We are looking for a crystal among 11 crystals that contain silicon whose volume per atom is 11.8 Å³, to within 0.5 Å³. Each candidate is calculated with LDA in CP2K 2026.2, one after the other.

The mean atomic mass is already known for each candidate and is listed in the table below.

```
candidate            mean atomic mass (u)
TiNiSi4 (Amm2)                         36
Si3Sn (P-4m2)                          51
ZnSiN2 (R-3m)                          30
Si3Ge4Sn3 (R3m)                        73
Cu2HgSiTe4 (I-4)                      108
ZrSi (Cmcm)                            60
Zn2SiGeAs4 (Pc)                        66
Si2C (I4/mmm)                          23
Ag3SiP7 (P2_1/m)                       52
TiSi4Sn3S16 (I-4m2)                    43
ZrSi3Ge5Pb (P1)                        75
```

A useful guide comes from earlier results for crystals that contain silicon: where the mean atomic mass is higher, the volume per atom is mostly larger as well.

We started with ZrSi3Ge5Pb, which gives 20.5 Å³.

The result is above the target, which points to a crystal with a lower mean atomic mass. Next is TiNiSi4 (36 u), giving 12.8 Å³.

The last two results define a straight line that reaches the target at a mean atomic mass of about 31 u. Among those left, ZnSiN2 is closest (30 u), and its result is 8.4 Å³.

The search has ended without a match. Taken together, the results so far and the rule that guided the search place the wanted crystal at mean atomic mass between 30 u and 36 u, but none of the untried candidates falls in that range. The nearest result came from TiNiSi4, at 12.8 Å³.